This entry seeks the thickness of a film with (11-20) faces at which Sr2H3I (P-3m1) has a band gap of 3.144 eV. A deviation of 0.050 eV is accepted. The runs use LDA in SIESTA 5.4.2. The crystal structures had been relaxed beforehand with PBE. Runs are available only at the following settings: 4.2, 6.4, 8.5 and 10.6 Å.

At 10.6 Å the result is 2.222 eV. The first setting tried was the outermost one available. The value it produced was too low. Only one direction is left open. The next run uses 6.4 Å and returns 2.543 eV.

The trend is right but incomplete. The run at 4.2 Å, further along, gives 3.179 eV. This is close enough to the target. No further runs are needed.